Among 13 films that contain gallium, one is sought whose ionisation energy equals 6.1 eV within 0.1 eV. Each candidate is calculated in turn with revPBE in SIESTA 5.4.2. The atomic positions and cell shapes were optimized in advance with another method, PBE. Earlier calculations give the band gap of each candidate, as listed in the following table.

| candidate | crystal structure | film | band gap (eV) |
|---|---|---|---|
| Al2GaAs3(100) | I-4m2 | 6.1 Å | 0.36 |
| Al2Ga3P5(11-20) | R3m | 5.8 Å | 0.56 |
| Ga5Sb4As(100) | I-4m2 | 6.5 Å | 0.17 |
| BaCaGa4P4(11-20) | P-3m1 | 7.9 Å | 0.19 |
| Ga3AsP2(010) | Imm2 | 5.9 Å | 0.35 |
| Ga2SbAs(11-20) | R3m | 4.2 Å | 1.38 |
| Ga2O3(0001) | R-3c | 4.5 Å | 2.38 |
| Al4GaAs2P3(100) | Imm2 | 5.9 Å | 0.41 |
| Al3GaPN3(11-20) | P3m1 | 8.3 Å | 0.75 |
| Ga3Sb2As(11-20) | P3m1 | 6.4 Å | 0.29 |
| AlGaO3(100) | C2/m | 20.9 Å | 2.74 |
| GaN(10-10) | wurtzite | 11.2 Å | 1.58 |
| AlGaIn2Sb4(11-20) | R3m | 9.1 Å | 0.92 |

Earlier results for films that contain gallium indicate that the band gap and the ionisation energy mostly rise together. Candidates with a larger band gap are therefore expected to have a higher ionisation energy.

1. The search begins with AlGaIn2Sb4(11-20), and the calculation gives 4.5 eV.
2. The value falls short of the target. The next choice is AlGaO3(100), which has a larger band gap of 2.74 eV, and the calculation gives 6.8 eV.
3. A straight line fitted to the previous two results reaches the target at a band gap of about 2.19 eV. Of those not yet calculated, Ga2O3(0001) (2.38 eV) comes nearest and yields 6.0 eV.

Since this result is within the tolerance of the target value, the search among the candidates is complete.